Which of 11 crystals of space group Cmmm that contain oxygen has a lattice parameter b of 6.84 Å, to within 0.02 Å? We calculate the lattice parameter b with PBEsol+U in VASP, one candidate at a time.

As a guide, the following table lists the mean atomic mass of each candidate, which is known beforehand.

```
candidate  mean atomic mass (u)
NbMoO4                    42.14
VRuO4                     36.00
HfSn3O8                   55.22
LuWO4                     70.47
Zr3HfO8                   48.35
ScWO4                     48.80
TiGeO4                    30.75
LaWO4                     64.46
HfTi3O8                   37.51
TaNbO4                    56.31
SiGeO4                    27.45
```

Among crystals of space group Cmmm that contain oxygen, a higher mean atomic mass has mostly gone together with a larger lattice parameter b in earlier results, and we use this to choose.

1. We start with HfTi3O8, whose lattice parameter b comes out as 6.62 Å.
2. The result lies below the target. We therefore move to Zr3HfO8, with a higher mean atomic mass of 48.35 u, and obtain 6.85 Å.

The search is therefore over: this crystal meets the requirement.